For ScGa2InO6 (R3), the biaxial strain in the (0001) plane is sought at which the strain normal to the plane equals 0.777 % within 0.100 %. All runs use SevenNet-0+D3(BJ) in SevenNet 0.13.0. The data cover the settings -1.5, -0.75, +0.75 and +1.5 % and no others.

At +1.5 %, the starting point, the result is −1.426 %.

It is known that a crystal that is stretched in a plane usually gets thinner across it. With the current value too low, the next run uses −0.75 % and yields 0.746 %.

With that, the result lies within the tolerance, and the search stops after two runs.